# On the biaxial strain in the (100) plane required for a given strain normal to the plane of Cd3PbSe4 (Cm)

For Cd3PbSe4 (Cm), the biaxial strain in the (100) plane is sought at which the strain normal to the plane comes to 1.6 %, within 0.2 %. Each run is a calculation with LDA in VASP. The set of settings at which calculations were possible is limited to -2.4, -1.2, +1.2 and +2.4 %.

The starting point is +1.2 %, for which the calculation returns -1.0 %.

Given that the present result is too low, and given that a crystal that is stretched in a plane usually gets thinner across it, the appropriate next setting is -1.2 %. It gives 0.9 %.

A straight line through the preceding two runs meets the target at approximately -2.1 %. Since -2.4 % is the nearest setting available, the calculation is made there, giving 1.7 %.

The target is thus reached within the tolerance, and the search ends here.

For reference, the table below lists every run discussed so far, arranged in the order of execution.

```
strain (%),normal strain (%)
1.2,-1.0
-1.2,0.9
-2.4,1.7
```